This search looks for the thickness of a film with (110) faces at which the band gap of CuInS2 (I-42d) comes to 0.91 eV, to within 0.04 eV. PBE calculations, run in GPAW 26.7.0. We can compute at 3.9, 5.9, 7.9 and 9.9 Å, and at no setting in between.

First run at 3.9 Å gives 1.38 eV. Run one sat at the edge of the available settings and came out too high. With one side left to search, 7.9 Å is next. Result: 0.68 eV.

3.9 Å and 7.9 Å bracket the target. Run at 5.9 Å gives 0.92 eV. This result is close enough to 0.91 eV, and the search ends.